### Finding the crystal among crystals that contain arsenic with the wanted minimum direct gap

The aim here is to find, among 12 crystals that contain arsenic, one with a minimum direct gap of 0.987 eV to within 0.070 eV. Each candidate gets its own PBEsol calculation in GPAW, one after the other.

Here is the mean nearest-neighbour distance of every candidate, as found in earlier calculations.

| candidate | structure | mean nearest-neighbour distance (Å) |
|---|---|---|
| NaAsF6 | R-3 | 1.8328 |
| Al2InAs3 | C222 | 2.4906 |
| Na2Be2SbAs | P-6m2 | 2.5889 |
| ScAlAsP | Pmm2 | 2.4531 |
| Na3As | Fm-3m | 3.0708 |
| Al5Ga2As7 | C2 | 2.4604 |
| GaAsS4 | I-4 | 2.2130 |
| Al3AsP2 | P3m1 | 2.3844 |
| Al6AsP5 | P3m1 | 2.3762 |
| InAsS4 | I-4 | 2.2393 |
| CaGa2As2 | P2_1/c | 2.5850 |
| K4MgAsP | R3m | 2.9239 |

In earlier results for crystals that contain arsenic, those with a larger mean nearest-neighbour distance have tended to show a smaller minimum direct gap, and we use that to choose the next candidate. We began with InAsS4, whose minimum direct gap comes out at 2.051 eV. To bring the value down to the target, we chose a crystal with a larger mean nearest-neighbour distance, namely Al2InAs3 at 2.4906 Å. The result is 1.052 eV. With that, we have found the crystal we wanted, and no further candidates need checking.